# Search over biaxial strain in the (010) plane for a prescribed density of HfO2 (Pnma)

At which biaxial strain in the (010) plane does the density of HfO2 (Pnma) come to 11.764 g/cm³ within 0.030 g/cm³? This was determined from a series of PBE calculations performed with VASP 6.6.1. Runs are available at -2, -1, 0, +1 and +2 % and at no other settings.

The initial setting of 0 % results in 11.620 g/cm³. The current value is too low. As stretching a crystal usually lowers its density, the appropriate next setting is -1 %, and this yields 11.753 g/cm³. This meets the target within the tolerance, and the search is therefore complete.